The share of O replaced by Se at which the lattice parameter b of AuPO4 (C2/c) attains 6.48 Å, to within 0.06 Å, is to be determined. For this purpose, calculations are carried out with HSE06 using the unnamed code. The settings open to calculation are restricted to 0, 4.17, 6.25 and 12.5 %.

The starting point is 12.5 %, for which 7.26 Å is found.

The first run was made at the outermost setting available, and the value it gave lies above the target. Only settings on one side therefore remain, and the next run is made at 4.17 %, which gives 6.49 Å. This is within the tolerance, and the search ends.